# Search among crystals that contain tin for a crystal with a set density

The question addressed is which of 9 crystals that contain tin has a density of 7.867 g/cm³, within 0.300 g/cm³. The density is calculated one candidate at a time with PBE in SIESTA. The table below lists the known mean atomic mass of each candidate.

| candidate | mean atomic mass (u) |
|---|---|
| Al3Sn (Pm-3n) | 50 |
| Cu2HgSnSe4 (I-42m) | 95 |
| Cu2PdSn (F-43m) | 88 |
| InAg9AuSn (P4mm) | 117 |
| AuSn (NiAs type) | 158 |
| Si2SnO6 (C222) | 30 |
| CoCuSnBi (P3m1) | 113 |
| HfSnS4 (P-4m2) | 71 |
| Si3Ge2Sn (P3m1) | 58 |

For crystals that contain tin, it is known from earlier results that a higher mean atomic mass mostly goes with a higher density. Candidates are chosen with this in mind.

A first calculation was made for CoCuSnBi, giving 9.545 g/cm³. Since the result was too high, Cu2PdSn was chosen next for its lower mean atomic mass of 88 u. A value of 9.451 g/cm³ was obtained. That is too high, so the next candidate should have a lower mean atomic mass: HfSnS4, with a mean atomic mass of 71 u. It gives 5.369 g/cm³. The search has been concluded without a match. On the basis of the results obtained so far and the rule used to guide the search, the wanted crystal is expected to have a mean atomic mass between 71 u and 88 u, but none of the untried candidates falls in that range. The closest result, 9.451 g/cm³, was obtained for Cu2PdSn.